The aim is to find the biaxial strain in the (0001) plane at which the density of In6SbAs2P3 (P31m) comes to 5.278 g/cm³, within 0.020 g/cm³, using PET-MAD-S 1.6 calculations in UPET 0.3.1. Calculations can be carried out only at the following settings: -2, -1, 0, +1 and +2 %.

The first run, at +2 %, gives 5.055 g/cm³.

Physically, stretching a crystal usually lowers its density. The value so far being too low, the next run uses 0 % and produces 5.202 g/cm³.

Next, a linear estimate through the last two runs gives about -1.0 %, so the run is made at -1 %, the nearest available. It gives 5.279 g/cm³.

The search is complete, since this value is within the tolerance.